## Matching a target maximum zone-centre phonon frequency without LO shift within a set of crystals of space group Imm2

Which of 12 crystals of space group Imm2 has a maximum zone-centre phonon frequency without LO shift of 617 cm⁻¹ (tolerance 20 cm⁻¹)? Candidates are evaluated sequentially with PET-MAD-S 1.6 in UPET. The volume per atom of the candidates, known from previous calculations, is listed below.

| candidate | volume per atom (Å³) |
|---|---|
| GaIn4Sb3As2 | 30.9 |
| Hf2Mo3SiCN3 | 12.9 |
| Ga3In2Sb5 | 31.3 |
| Al2GaAs3 | 22.9 |
| Al2GaSb3 | 29.3 |
| HfMoP2 | 16.0 |
| Al2GaP3 | 20.4 |
| BaZn2Si2 | 20.4 |
| Mg2Pb3SeS4 | 24.0 |
| Ti2NbCN2 | 10.2 |
| TiTa3WC5 | 10.8 |
| AlGa4P5 | 20.3 |

The selection is guided by earlier results for crystals of space group Imm2: in these, the maximum zone-centre phonon frequency without LO shift mostly falls as the volume per atom rises.

The first calculation, for GaIn4Sb3As2, yields 230 cm⁻¹. The last value lies below the target. Moving to a smaller volume per atom, TiTa3WC5 (10.8 Å³) is calculated, and 621 cm⁻¹ is obtained. This is the crystal that was sought, and the search ends.